Our question concerns AlGaO3 (R3c): which biaxial strain in the (11-20) plane yields a minimum direct gap of 5.883 eV within 0.030 eV? We proceed by running HSE06@PBE calculations in GPAW 26.7.0. The crystal structures had been relaxed beforehand with a different method, PBEsol. Calculations are available only at -2, -1, 0, +1 and +2 %, so the answer has to be one of these settings.

The first run, at +2 %, gives 5.399 eV. The first run used a setting at the end of the available range, and its result was too low. Only settings on one side therefore remain, and the next to try is +1 %, which gives 5.585 eV. A linear estimate based on the last two results gives about -0.6 %. The closest setting available is -1 %, and there the result is 5.881 eV. We have thus reached 5.883 eV within the tolerance, and the search finishes here.

Here, in the order they were made, are all the runs discussed above.

```
strain (%)	minimum direct gap (eV)
2	5.399
1	5.585
-1	5.881
```